Here the question is which of 13 crystals that contain nitrogen reaches a bulk modulus of 39.5 GPa within 9.0 GPa, answered by calculating one candidate at a time with PET-MAD-S 1.6 in UPET 0.3.1. For reference, the table below lists the volume per atom of all candidates, taken from earlier calculations.

```
candidate   structure  volume per atom (Å³)
Ga6AsN5          P31m                12.868
Ga3SbPN          P3m1                19.641
Ta2Nb2CN3          Cm                10.964
Ti3Mo3C2N4       P3m1                10.130
TaNbN2             Pc                10.842
AlIn2Sb2N        C2/m                24.665
V6CN5            P2/m                 8.682
Ge3Sn3N8          P-6                14.334
HfTi2Nb2N5       R-3m                10.487
LiScN2F2       P2_1/c                11.618
Zr2TiN3          C2/m                11.315
Y3InN4          Pm-3m                14.250
Hf3NbN4          C2/c                11.479
```

In earlier results for crystals that contain nitrogen, a larger volume per atom usually came with a lower bulk modulus. Candidates were selected with this in mind. For Y3InN4, the first candidate, the result is 158.2 GPa. The value lies above the target. The search therefore moves to Ga3SbPN, whose volume per atom of 19.641 Å³ is larger, and obtains 77.3 GPa. Too high. A crystal with a larger volume per atom is chosen, AlIn2Sb2N (24.665 Å³), and gives 41.3 GPa. This matches 39.5 GPa within the tolerance, and the search ends with this crystal.